The task: find, among 14 crystals of space group C2/m, a crystal whose density comes within 0.100 g/cm³ of 6.279 g/cm³. SevenNet computes one candidate after the other with SevenNet-0+D3(BJ).

The search can draw on the mean atomic mass, known for all candidates and listed below.

<table>
<tr><th>candidate</th><th>mean atomic mass (u)</th></tr>
<tr><td>HfO2</td><td>70</td></tr>
<tr><td>Sc4AlN5</td><td>28</td></tr>
<tr><td>YIn3N4</td><td>61</td></tr>
<tr><td>Sb2Te3</td><td>125</td></tr>
<tr><td>YScO3</td><td>36</td></tr>
<tr><td>Sr2CdTeO6</td><td>51</td></tr>
<tr><td>BiSbTeSe2</td><td>123</td></tr>
<tr><td>PtSn2S6</td><td>69</td></tr>
<tr><td>Sb2S3</td><td>68</td></tr>
<tr><td>Mo2Se3S</td><td>77</td></tr>
<tr><td>Sc5GaN6</td><td>32</td></tr>
<tr><td>Rb2K3Cl5</td><td>47</td></tr>
<tr><td>Sb2Se3</td><td>96</td></tr>
<tr><td>ZrHfO4</td><td>56</td></tr>
</table>

Among crystals of space group C2/m, a higher mean atomic mass mostly goes with a higher density, according to earlier results. The search uses this to pick its next candidate.

1. The search starts with Sr2CdTeO6. Its density is 6.080 g/cm³.
2. Too low. We turn to ZrHfO4, whose mean atomic mass is higher at 56 u, and obtain 6.209 g/cm³.

The result meets the target of 6.279 g/cm³, so this crystal is the answer.